The task is to find, among 8 crystals of space group Cmmm that contain oxygen, one with an effective electron mass of 0.642 mₑ, within 0.020 mₑ. Candidates are calculated one by one with LAK in VASP. Structure relaxation was done separately, with PBEsol. Below are the candidates with their minimum direct gap, taken from earlier calculations.

| candidate | minimum direct gap (eV) |
|---|---|
| ZrGeO4 | 2.2 |
| SiGeSn2O8 | 2.5 |
| VGaO4 | 0.8 |
| TiSiO4 | 1.7 |
| HfGeO4 | 2.5 |
| Ba3Zr2HfO9 | 4.2 |
| CaPt3O6 | 0.3 |
| NbBiO4 | 1.8 |

Earlier results for crystals of space group Cmmm that contain oxygen show that a larger minimum direct gap mostly goes with a smaller effective electron mass. This guides the choice among these candidates.

VGaO4 is calculated first and gives 0.872 mₑ.

Too high. Next comes TiSiO4, whose minimum direct gap is larger at 1.7 eV. Its result is 0.942 mₑ.

Contrary to the rule of thumb, TiSiO4 moved the result away from the target. The minimum direct gap does not account for everything. More candidates follow. Since the result is too high, the next choice is ZrGeO4, with a larger minimum direct gap of 2.2 eV. The calculation gives 0.421 mₑ.

The last two results, joined by a straight line, suggest a minimum direct gap of about 2.0 eV. Next is NbBiO4, whose minimum direct gap of 1.8 eV comes nearest. It gives 0.638 mₑ.

Its result lies within the tolerance of the target value, 0.642 mₑ. This crystal is the one sought.